Which of 10 crystals that contain niobium has a Debye temperature of 441.64 K, within 20.00 K? We calculate the Debye temperature one candidate at a time with LDA in SIESTA.

The mean atomic masses of all candidates are available beforehand and listed here:

```
candidate                  mean atomic mass (u)
CsNbO3 (cubic perovskite)                 54.76
SrNb2PbO6 (Fm-3m)                         57.66
NbPbO3 (cubic perovskite)                 69.62
Cs2NbSbO6 (Fm-3m)                         57.65
TaNbTe8 (P422)                           129.47
ScNbO4 (Cmmm)                             33.64
LiNbO3 (P4/mbm)                           29.57
NbVN2 (P-3m1)                             42.97
Li2TaNbO6 (R3)                            38.37
NbFeSb (half-Heusler)                     90.17
```

For crystals that contain niobium, earlier results show that the Debye temperature is mostly lower where the mean atomic mass is higher. We let this guide the search. For Cs2NbSbO6, the first crystal calculated, the Debye temperature is 575.55 K. The last value is too high. A higher mean atomic mass points to NbPbO3, at 69.62 u, which gives 320.06 K. Drawing a straight line through the two latest results gives a mean atomic mass of about 63.92 u. We take SrNb2PbO6, at 57.66 u the closest of those left, and get 431.28 K. That matches the target within the tolerance. This crystal is the one we were looking for.